**Identifying, among crystals of space group P4/mmm, a crystal of given maximum zone-centre phonon frequency without LO shift**

The task is to find which of 9 crystals of space group P4/mmm has a maximum zone-centre phonon frequency without LO shift of 169.67 cm⁻¹, within 30.00 cm⁻¹. The maximum zone-centre phonon frequency without LO shift is calculated for one candidate at a time with PBE+D3(BJ) in CP2K.

The candidates and their volume per atom, known from earlier calculations, are as follows.

```
candidate  volume per atom (Å³)
RbGeIBr2                 35.380
RbKSn2I6                 47.816
RbPbIBr2                 43.921
SrCaGe2O6                11.140
AgAu                     16.943
RbTlSn2I6                47.181
RbSnIBr2                 41.643
SrGe2PbO6                11.680
KInSn2O6                 13.490
```

Among crystals of space group P4/mmm, a larger volume per atom has in earlier results mostly gone with a lower maximum zone-centre phonon frequency without LO shift, and the choice is made accordingly.

1. For the first candidate, SrCaGe2O6, the maximum zone-centre phonon frequency without LO shift comes out as 731.91 cm⁻¹.
2. Since the value exceeds the target, the search moves to a larger volume per atom and takes RbSnIBr2 (41.643 Å³). Its result is 87.09 cm⁻¹.
3. A straight line through the last two results places the target at a volume per atom of about 37.737 Å³. Of the remaining candidates, RbGeIBr2 comes closest, at 35.380 Å³, and gives 76.87 cm⁻¹.
4. Against the rule of thumb, RbGeIBr2 lies further from the target than the previous candidate. The volume per atom is therefore not the only factor, and the search goes on. As the result lies below the target, AgAu is chosen next for its smaller volume per atom of 16.943 Å³. It yields 169.97 cm⁻¹.

The value is within the tolerance of the target, so this is the crystal that was looked for, and four runs were needed.